The question is which strain along [001] under uniaxial stress brings the density of Ti3CrCN3 (Cm) to 5.71 g/cm³, within 0.01 g/cm³. Calculations with PBEsol in the unnamed plane-wave code answer it. Runs are possible only at -3, -2, -1 and 0 %.

The first run, at 0 %, gives 5.65 g/cm³. So far the result is too low. Since stretching a crystal usually lowers its density, the next setting is -1 %. It gave 5.68 g/cm³.

A straight line through the last two runs reaches the target near -2.0 %. The nearest available setting is -2 %. It gives 5.71 g/cm³. The value falls inside the tolerance. The search took three runs in all.